For Pt (fcc), which pressure gives a Fermi velocity of 4.53 ×10⁵ m/s, within 0.02 ×10⁵ m/s? I find out by running PBE calculations in Elk 10.4.9. For the structures themselves I relied on a prior relaxation with PBEsol. I can only run the calculations at 0, 5, 10 and 20 GPa, so the answer must be picked from these settings.

At 10 GPa, the first result is 4.57 ×10⁵ m/s. I am above the target and do not yet know in which direction to go. At 5 GPa I get 4.47 ×10⁵ m/s. No setting reaches the target within the tolerance. The neighbouring settings 5 GPa and 10 GPa give results on either side of 4.53 ×10⁵ m/s, but neither is close enough. The closest is 10 GPa, with 4.57 ×10⁵ m/s. A straight line between the two results reaches 4.53 ×10⁵ m/s at about 8.0 GPa.